Which of 14 crystals that contain germanium has a band gap of 2.741 eV, within 0.200 eV? The band gap was calculated for one candidate at a time with rev-vdW-DF2 in CP2K 2026.2. The crystal structures used here had previously been relaxed with PBE. The table below lists the mean atomic mass of each candidate, which is already known.

\begin{tabular}{lrr}
\hline
candidate & structure & mean atomic mass (u) \\
\hline
Ge3Sn3N8 & R3 & 49 \\
SiGe & P3m1 & 50 \\
Zr3GeO8 & I-42m & 40 \\
Ge3SnO8 & C2/m & 39 \\
HfPd2PtGe2 & P2/m & 122 \\
SiGe5N8 & Pm & 36 \\
ZnGeN2 & Pna2\_1 & 42 \\
GePb3Te2SeS & Pmm2 & 133 \\
Ta4AlGeC2 & P-6m2 & 106 \\
SiGe & Pm & 50 \\
Ge2SiN4 & Pm & 33 \\
Ge4Te2SeS & Pmm2 & 82 \\
Al2SiGeO7 & Cm & 24 \\
Si3GeO8 & P-4m2 & 24 \\
\hline
\end{tabular}

Among crystals that contain germanium, a higher mean atomic mass has in earlier results mostly gone together with a smaller band gap, and the search makes use of this.

The search begins with ZnGeN2, which gives 1.696 eV. The value lies below the target. Al2SiGeO7, whose mean atomic mass is lower at 24 u, is therefore calculated next and gives 3.387 eV. Linear estimate from the last two points: target at a mean atomic mass of about 31 u. Closest remaining candidate: Ge2SiN4, at 33 u. Result: 2.729 eV. Ge2SiN4 meets the target with 2.729 eV.